# Reaching a chosen volume per atom in Zr6FeTe2 (P-62m) by adjusting biaxial strain in the (0001) plane

Calculations with PBE in VASP 6.6.1 are used to determine the biaxial strain in the (0001) plane at which the volume per atom of Zr6FeTe2 (P-62m) comes to 22.064 Å³, within a tolerance of 0.070 Å³. A run is possible at each of -3, -1.5, 0, +1.5 and +3 %, and these are the only settings we can use.

The first run, at −1.5 %, gives 20.886 Å³. The result up to this point is too low. It is known that stretching a crystal usually gives it more volume, so the setting has to be shifted accordingly, and with +1.5 % the calculation gives 21.636 Å³. Drawing a straight line through the two latest results, we expect the target near +3.2 %. We therefore run at +3 %, the closest setting available, and obtain 22.061 Å³. This meets the target of 22.064 Å³ within the tolerance, and so the search is finished.